For Ag (fcc), which share of Ag replaced by Al brings the volume per atom to 17.11 Å³, give or take 0.02 Å³? We find out by running EAM in LAMMPS. Only the settings 0, 25, 50, 75 and 100 % can actually be computed here.

A first run at 50 % comes out at 16.74 Å³. The value is too low, and one run alone does not show the direction, so we add a run at 75 %. Result: 16.70 Å³. The value moved away from the target, so the next run is at 25 %, in the opposite direction, giving 16.86 Å³. The direction was right, but we are not there yet. At 0 %, further on, we get 17.10 Å³. This lands close enough to 17.11 Å³, and we stop.